To find the strain along [001] under uniaxial stress at which the band gap of Nb2O5 (C2/m) is 1.992 eV, within 0.020 eV, I ran a series of calculations with LDA in VASP. Runs are possible only at -1.2, 0, +1.2 and +2.4 %, so that is the set of settings to choose from.

The first run, at +2.4 %, gave 2.087 eV. Since the starting run sat at the extreme end of the range and its result was already too high, the search could only move the other way. I tried 0 % next and got 1.889 eV. The last two runs, joined by a straight line, point to about +1.2 %. I ran the nearest setting available, +1.2 %, which came out at 1.993 eV. Since this lies within the tolerance, the search was complete after three runs.

All of the runs described so far are listed below, from first to last.

```json
[
  {"strain (%)": 2.4, "band gap (eV)": 2.087},
  {"strain (%)": 0, "band gap (eV)": 1.889},
  {"strain (%)": 1.2, "band gap (eV)": 1.993}
]
```